For TiTaSi4 (F222), the question is which biaxial strain in the (010) plane yields a strain normal to the plane of -0.6 %, within 0.1 %. The answer is sought through PBEsol calculations performed with CP2K 2026.2. Only the settings -2, -1, +1 and +2 % are accessible to the calculations.

A first calculation is made at +1 %, with the result -0.3 %. At this stage the result is too high. It is known that a crystal that is stretched in a plane usually gets thinner across it. The search therefore moves to +2 %, where the value is -0.6 %. The value is sufficiently close to the target of -0.6 %, and the search is complete after two runs.